Calculations with LDA in CP2K were used to find the pressure that brings the density of SnSbCl (P3m1) to 5.654 g/cm³ within 0.030 g/cm³. Calculations are available only at 0, 2, 4 and 6 GPa.

The search starts at 4 GPa, with a result of 5.883 g/cm³.

The value obtained so far is too high, and pressure raises the density. The search therefore moved to 0 GPa, where the result is 5.390 g/cm³.

A linear estimate based on the last two runs gives about 2.1 GPa. Of the available settings, 2 GPa is closest. It yields 5.657 g/cm³.

The result agrees with the target of 5.654 g/cm³ within the tolerance, so no further runs were made.